**Searching crystals of 5 elements for a target band gap**

The question is which of 11 crystals of 5 elements has a band gap of 3.7 eV, within 0.2 eV. I calculated candidates one at a time using PBE0 in VASP. I used structures that had already been relaxed with r2SCAN. Known mean atomic mass of the candidates:

```
candidate             mean atomic mass (u)
Hf2Sn2Te3Se4S (P1)                     110
CdHg2TeSeS (Imm2)                      125
CdHg5Te2Se2S2 (C2)                     133
Al3GaSbAs2P (Pm)                        57
Ta2NbTl3B2O12 (Amm2)                    64
Li2MgSnSe3S (Pc)                        53
Y2Sc2AlInN6 (Cm)                        41
HfSnTeSe2S (P1)                        102
K4Na4I3ClO2 (Amm2)                      50
Cs2CdSeSO6 (R3m)                        53
K3Ta2NbB2O12 (Amm2)                     39
```

The choice follows a trend seen earlier among crystals of 5 elements, where a higher mean atomic mass mostly goes with a smaller band gap.

The search starts at Cs2CdSeSO6, whose band gap is 5.6 eV.

To bring the value down I chose HfSnTeSe2S, with a higher mean atomic mass (102 u). It gives 2.1 eV.

To bring the value up I chose Ta2NbTl3B2O12, with a lower mean atomic mass (64 u). It gives 3.7 eV.

Ta2NbTl3B2O12 meets the target with 3.7 eV, after three runs.